### Finding a crystal with a chosen gap between filled and empty levels among germanium-doped crystals

The task is to find, among 9 germanium-doped crystals, a crystal whose gap between filled and empty levels is 1.105 eV within 0.090 eV. The calculations use SG4 in VASP. They are done one candidate at a time.

The distance to the site's neighbours of every candidate is known from earlier calculations. Here they are.

```
candidate,crystal structure,defect,mean distance to neighbours (Å)
ZrSiO4,I4_1/amd,"Ge-doped, cell of 36 atoms",1.732
SrSnO3,Imma,"Ge-doped, cell of 30 atoms",1.938
SrSiO3,cubic perovskite,"Ge-doped, cell of 40 atoms",1.895
SiC,P3m1,"Ge-doped, cell of 70 atoms",2.184
In3CuP2Te2,P-4m2,"Ge-doped, cell of 32 atoms",2.572
Ca3SnO,Pm-3m,"Ge-doped, cell of 40 atoms",3.346
ZnCuAgSiTe4,I-4,"Ge-doped, cell of 32 atoms",2.632
CdCu2SiS4,Pmn2_1,"Ge-doped, cell of 32 atoms",2.238
ZnSnO3,R3c,"Ge-doped, cell of 40 atoms",1.948
```

Earlier results for germanium-doped crystals show a trend. Those with a larger distance to the site's neighbours mostly have a smaller gap between filled and empty levels. We use this to guide the choice.

The first candidate is Ge-doped SrSiO3. Its gap between filled and empty levels comes out as 2.292 eV. The last result is too high. So the next candidate has a larger distance to the site's neighbours: Ge-doped CdCu2SiS4, at 2.238 Å. It gives 0.948 eV. Drawing a straight line through the last two results gives about 2.198 Å for the distance to the site's neighbours. Of those left, Ge-doped SiC (2.184 Å) is nearest: 1.221 eV. The search ends here without a match. From the results so far and the rule that guided the search, the wanted crystal should have a distance to the site's neighbours between 2.184 Å and 2.238 Å. None of the untried candidates has a distance to the site's neighbours in that range. The closest result was that of Ge-doped SiC, at 1.221 eV.